# Screening crystals that contain germanium for maximum zone-centre phonon frequency without LO shift

Calculations with r2SCAN+D3(BJ) in VASP, done one candidate at a time, are used to find which of 13 crystals that contain germanium has a maximum zone-centre phonon frequency without LO shift of 205.05 cm⁻¹ within 20.00 cm⁻¹.

Each candidate's volume per atom, taken from earlier calculations, is shown in the following table.

```
candidate  structure  volume per atom (Å³)
GeO2          rutile                   9.4
SiGe2C         P-6m2                  21.9
GePbBr6         P312                  34.8
GeSiC2         P-6m2                  15.0
GeSeS           P3m1                  21.2
GePBr         P6_3mc                  23.2
GeSeS           P2/m                  21.3
SiGeS4        I4_1/a                  21.4
GeSn2Se6       P-31m                  25.3
GeS2            Ibam                  25.7
GeO2       CdI2 type                  10.8
GeS2        P4_2/nmc                  22.2
MgGeAs2       Pna2_1                  24.3
```

Within crystals that contain germanium, earlier results link a larger volume per atom to a lower maximum zone-centre phonon frequency without LO shift in most cases, which guides the choice of candidates.

The first candidate is GeO2 (CdI2 type), with a maximum zone-centre phonon frequency without LO shift of 622.82 cm⁻¹. Too high a value calls for a larger volume per atom. The candidate GePBr, with 23.2 Å³, is calculated next and gives 360.73 cm⁻¹. Since the result exceeds the target, GeS2 (Ibam) follows, its volume per atom being larger at 25.7 Å³. The result is 456.52 cm⁻¹. The rule of thumb fails for GeS2 (Ibam), whose result moved away from the target. The search continues with this in mind, as volume per atom is not all that matters. With the result too high, GePbBr6 is chosen for its larger volume per atom of 34.8 Å³. It returns 217.73 cm⁻¹. This crystal matches the target of 205.05 cm⁻¹ and is the one that was looked for. The search ends after four runs.